The minimum direct gap of Si5Ge (P3m1) as a function of strain along [0001] under uniaxial stress

The aim here is to find the strain along [0001] under uniaxial stress that gives Si5Ge (P3m1) a minimum direct gap of 1.90 eV, within 0.02 eV. I ran the calculations with HSE06@PBE in GPAW 26.7.0. Before these calculations, the crystal structures were relaxed with PBE. The available settings are -2, -1, 0, +1 and +2 %. No runs are possible between or beyond these values.

At 0 %, the first run gave 1.83 eV. The result lies below the target, but one run says nothing about the direction, so I added a run at +2 %. That gave 1.94 eV. The last two runs put the target at about +1.3 % on a straight line. At +1 %, the nearest available setting, I got 1.89 eV. Since this lies within the tolerance, no further runs were needed. The search took three runs in total.